This section locates the thickness of a film with (110) faces at which the calculated ionisation energy of Ca4ZnO5 (I4/m) equals 3.031 eV, within 0.002 eV. All runs use RPBE in SIESTA. The structures used here were obtained from an earlier relaxation with PBE. The accessible settings are restricted to 5.3, 10.6, 15.9 and 21.1 Å.

The search begins at 15.9 Å, with a result of 3.026 eV. With the result below the target and only one point available, a run at 21.1 Å tests the direction. It returns 3.030 eV. The search is complete after two runs, since this value matches the target within the tolerance.